# A screen of crystals of three elements for a target band gap

The question here is which of 14 crystals of three elements has a band gap of 1.785 eV to within 0.080 eV. We calculate the band gap candidate by candidate with LDA, using ABINIT 10.8.3. Before the calculations reported here, each structure was relaxed with PBEsol. Below, the candidates are listed together with their known mean atomic mass.

| candidate | structure | mean atomic mass (u) |
|---|---|---|
| Ca2BiCl | P3m1 | 81.15 |
| HfSiSe | P4/nmm | 95.18 |
| Sc3InN4 | Pmmn | 38.21 |
| Ca2AsCl | P3m1 | 47.63 |
| MgZnO2 | Cm | 30.42 |
| SrTiO3 | cubic perovskite | 36.70 |
| YAl7N8 | Cmmm | 24.36 |
| MgHgO2 | P-4m2 | 64.22 |
| VInO4 | P-42_1m | 38.29 |
| TaNbC2 | P-3m1 | 74.47 |
| In2SbP | R3m | 95.59 |
| LiIn2Rh | Heusler | 84.87 |
| Ti3AlC | Pm-3m | 36.52 |
| CuPN2 | I-42d | 30.63 |

Among crystals of three elements, a higher mean atomic mass has mostly gone together with a smaller band gap in earlier results. This trend guides which candidate we try next. First in line is LiIn2Rh. Its band gap is 0.000 eV. The result falls short of the target, which points to a lower mean atomic mass. We therefore take VInO4 (38.29 u) and obtain 0.820 eV. To bring the result up, we pick a crystal with a lower mean atomic mass, namely YAl7N8 (24.36 u), and obtain 3.169 eV. Drawing a straight line through the last two points, we expect the target at a mean atomic mass of roughly 32.57 u. CuPN2, at 30.63 u, is the nearest of those remaining and gives 1.830 eV. This is close enough to 1.785 eV to satisfy the tolerance, and we take this crystal as the result.